Finding the biaxial strain in the (0001) plane that gives Ga4TeSe2S (P3m1) a chosen volume per atom

We want the volume per atom of Ga4TeSe2S (P3m1) to come to 24.522 Å³, give or take 0.080 Å³, by changing the biaxial strain in the (0001) plane. Each run is a calculation with PBE+D3(BJ) in GPAW. Only the following settings are available for runs: -4.5, -3, -1.5 and 0 %.

The run at 0 % comes first and gives 25.053 Å³. The value so far is too high. Since stretching a crystal usually gives it more volume, the next setting should be -3 %. The run at -3 % gives 24.035 Å³. From a straight line through the last two points we estimate -1.6 %. The closest setting available is -1.5 %, giving 24.553 Å³. That is within the tolerance, and the search is complete.